Which biaxial strain in the (0001) plane gives TaMnB4 (R3m) a strain normal to the plane of -0.6 %, within 0.1 %, is the question here, and calculations with PBEsol in GPAW settle it. Runs are available at -2, -1, +1 and +2 % and at no other settings.

At -1 %, the first calculation yields 0.5 %. The value so far is too high. Since a crystal that is stretched in a plane usually gets thinner across it, the search moves to +2 %, which gives -1.0 %. From the last two runs, a linear estimate gives about +1.2 %. The nearest setting we can use is +1 %, which yields -0.5 %. With -0.5 % at +1 %, the search reaches its target of -0.6 % after three runs.